## Looking for the right elastic constant C12 among crystals that contain lanthanum

Which of these 15 crystals that contain lanthanum has an elastic constant C12 of 71.88 GPa, within 4.00 GPa? We find out by calculating elastic constant C12 for one candidate after another with SevenNet-0 in SevenNet.

The table below collects the formation energy of the candidates, as found in earlier calculations.

```
candidate           formation energy (eV/atom)
LaScAlBiO6 (R3)                        −2.7019
CsLaGe2O6 (P4/mmm)                     −1.9597
LaMnCoSi2 (I-4m2)                      −0.6554
LaLuO3 (P3m1)                          −3.5071
LaLu2AlO6 (R3)                         −3.3603
LaTiSO2 (P4/mmm)                       −2.5917
LaGa2BiO6 (P-3m1)                      −2.0569
La2PdPtBi2 (R3m)                       −1.0186
SrLaCu10 (P6/mmm)                      −0.1251
La2ScAlO6 (R-3)                        −3.4411
CaLaTiAlO6 (F-43m)                     −3.2349
LaScAl2O6 (P-3m1)                      −3.1500
La2ScInO6 (R3)                         −3.0460
LaYTi2Se6 (Fm-3m)                      −1.2030
LaCdCuPd (F-43m)                       −0.4449
```

In crystals that contain lanthanum, the trend from earlier results is that the elastic constant C12 is mostly lower where the formation energy is higher. We'll let that guide the choice.

Our first calculation is for LaGa2BiO6, and it gives 122.68 GPa. Since the result is above the target, we pick LaCdCuPd with its higher formation energy of −0.4449 eV/atom. That gives 68.31 GPa. This crystal fits, and the search ends after two runs.